The aim is to find the strain along [1-100] under uniaxial stress at which WMo3Te8 (P-6m2) reaches a minimum direct gap of 0.84 eV, to within 0.01 eV. We use r2SCAN+rVV10 calculations, run in the unnamed plane-wave code. All calculations start from structures relaxed with rVV10. We can only run the calculation at 0, +1, +2 and +3 %.

We start at 0 %, which gives 0.92 eV. A first run at the outermost setting gave a value that was too high. The only way to go from there is toward the other end, so we tried +2 % next and got 0.86 eV. A linear estimate based on the last two runs gives about +2.7 %. The closest available choice is +3 %, which yields 0.84 eV. That falls within the tolerance, which finishes the search after three runs.